The question is which of 16 crystals of space group Pm that contain tellurium reaches a maximum zone-centre phonon frequency without LO shift of 209.8 cm⁻¹, within 7.0 cm⁻¹. I compute the candidates one by one with PET-MAD-S 1.6 in UPET.

For each candidate, the volume per atom is available from earlier calculations:

| candidate | volume per atom (Å³) |
|---|---|
| Hg6TeSe3S2 | 29.4 |
| Zn3BeCd4Te8 | 30.9 |
| Cd4Te2SeS | 31.0 |
| Bi2Sb2Te5Se | 34.2 |
| ScGe4Bi3Te10 | 32.6 |
| Mg6TeSe3S2 | 26.2 |
| Sn2Te2SeS | 29.6 |
| Pt2Te2SeS | 23.5 |
| Zn8Te3Se3S2 | 24.0 |
| Ge4Te3Se | 27.0 |
| Zn4TeSe2S | 23.3 |
| ZnCd3Te4 | 33.4 |
| InGe4Bi3Te10 | 32.9 |
| Cd6TeSe3S2 | 28.6 |
| Hg4TeSe2S | 30.2 |
| Zn6TeSe3S2 | 22.6 |

In earlier results for crystals of space group Pm that contain tellurium, the maximum zone-centre phonon frequency without LO shift mostly falls as the volume per atom rises, so a larger volume per atom points to a lower maximum zone-centre phonon frequency without LO shift. I picked candidates on that basis.

Starting with Mg6TeSe3S2, I obtain a maximum zone-centre phonon frequency without LO shift of 351.3 cm⁻¹. Since the value is above the target, I choose Bi2Sb2Te5Se, whose volume per atom is larger at 34.2 Å³. Its result is 172.2 cm⁻¹. A linear estimate from the last two results points to a volume per atom near 32.5 Å³. The closest remaining candidate is ScGe4Bi3Te10, at 32.6 Å³, which gives 207.1 cm⁻¹. This crystal meets the target of 209.8 cm⁻¹, which ends the search.